We want to find the biaxial strain in the (0001) plane at which Mo2TeSe3 (P3m1) has a minimum direct gap of 1.19 eV, to within 0.01 eV. The calculations are done with r2SCAN+rVV10 in VASP. We took the crystal structures from an earlier relaxation with rev-vdW-DF2. No settings other than -0.8, 0, +0.8 and +1.6 % can be used for a run.

We begin with 0 %, which yields 1.10 eV. The result lies below the target. Since one run gives no direction, we probe at -0.8 % and get 1.19 eV. The target is reached within the tolerance after two runs, and the search is complete.